# Finding a crystal with a set minimum direct gap among crystals that contain gallium

The question in this part is which of 13 crystals that contain gallium has a minimum direct gap of 0.78 eV, within 0.10 eV, where the minimum direct gap is calculated for one candidate at a time with PBEsol in GPAW. The mean nearest-neighbour distance of each candidate is already known from earlier calculations and is listed in the table below.

```
candidate           mean nearest-neighbour distance (Å)
AlGa6InN8 (P-42m)                                 1.961
LiGaS2 (Pna2_1)                                   2.321
GaAlAs2 (Pm)                                      2.458
GaBr3 (R-3c)                                      2.560
Al4GaAs5 (Cm)                                     2.461
LaAlGaSb3 (P3m1)                                  2.733
Ga2Se3 (Cc)                                       2.400
CaGa2Se4 (I-4)                                    2.493
LiGaS2 (I-42d)                                    2.329
Ga2Cu2TeS3 (C2)                                   2.324
AlGaSe3 (Cm)                                      2.446
Al2GaIn2Sb5 (Imm2)                                2.685
Al3GaAs2P2 (Pmm2)                                 2.402
```

Previous results for crystals that contain gallium reveal a tendency for a larger mean nearest-neighbour distance to accompany a smaller minimum direct gap, and the candidates were chosen with this in mind. The search begins with LaAlGaSb3, for which the calculation gives 0.40 eV. The value is below the target, so the search moves to a candidate with a smaller mean nearest-neighbour distance. This is Al2GaIn2Sb5, whose mean nearest-neighbour distance is 2.685 Å, and it gives 0.38 eV. The value for Al2GaIn2Sb5 moved away from the target instead of toward it, so the mean nearest-neighbour distance is not the whole story, and further candidates were tried. Because the last result is too low, GaBr3 was taken next, as its mean nearest-neighbour distance of 2.560 Å is smaller, and the calculation gives 0.75 eV. As this falls within the allowed deviation from 0.78 eV, this crystal is the one that was sought, and the search stopped here.